The question is this. At what strain along [1-100] under uniaxial stress does the mean nearest-neighbour distance of Ti2AlC (P6_3/mmc) reach 2.289 Å, within 0.001 Å? We answer it with r2SCAN calculations in the unnamed plane-wave code. Only a fixed set of settings is allowed: -3, -2, -1 and 0 %.

The first run is at 0 %. It gives 2.299 Å.

The result so far is too high. Physics gives a guide here: stretching a crystal usually moves its atoms apart. Following it, we choose -1 % and obtain 2.289 Å. This meets the target of 2.289 Å. We stop here.